I searched for the biaxial strain in the (001) plane at which the mean nearest-neighbour distance of MgZn2CdTe4 (Cm) comes to 2.6990 Å, with a tolerance of 0.0010 Å, running r2SCAN in VASP. I can only run the calculations at -1.5, -0.75, 0, +0.75 and +1.5 %, so the answer has to come from one of those settings.

I started at 0 % and got 2.6927 Å. At this point the value is too low. Since stretching a crystal usually moves its atoms apart, I moved to +1.5 %, which gave 2.7041 Å. Fitting a straight line to the last two points puts the target near +0.83 %, so I ran the closest available setting, +0.75 %, and got 2.6986 Å. That is within the tolerance, so I stopped there.

The table below lists all of these runs in the order I ran them.

```
strain (%)  mean nearest-neighbour distance (Å)
0                                        2.6927
1.5                                      2.7041
0.75                                     2.6986
```